This section looks for the biaxial strain in the (111) plane that gives W (bcc) a volume per atom of 15.956 Å³, within 0.040 Å³. All runs use PBEsol in the unnamed code. Calculations are available only at -2, -1, 0, +1 and +2 %.

At 0 %, the first run gives 15.693 Å³. A result that is too low calls for a change of setting. The change is chosen because stretching a crystal usually gives it more volume. +1 % is taken next. It yields 15.874 Å³.

The last step went the right way but not far enough. The next run is at +2 %, further on. It gives 16.066 Å³. +1 % and +2 % are neighbouring settings. The target of 15.956 Å³ lies between their results. Neither result is within the tolerance. The closer one is +1 %, with 15.874 Å³. A straight line between the two results reaches the target at about +1.4 %.